The biaxial strain in the (001) plane at which the volume per atom of ZrTa5C6 (P2/m) equals 11.12 Å³, to within 0.03 Å³, is found by calculations in VASP 6.6.1 with PBEsol. Runs can be carried out at -3, -2, -1 and 0 % and at no other setting.

At 0 %, the first run yields 11.21 Å³. The current result is too high. It is known that stretching a crystal usually gives it more volume. The search therefore moves to -1 %, which yields 11.07 Å³. Result: no setting is within the tolerance. The target 11.12 Å³ is bracketed by the neighbours -1 % and 0 %, but both miss it. Closest: -1 %, with 11.07 Å³. Linear estimate for the target: about -0.6 %.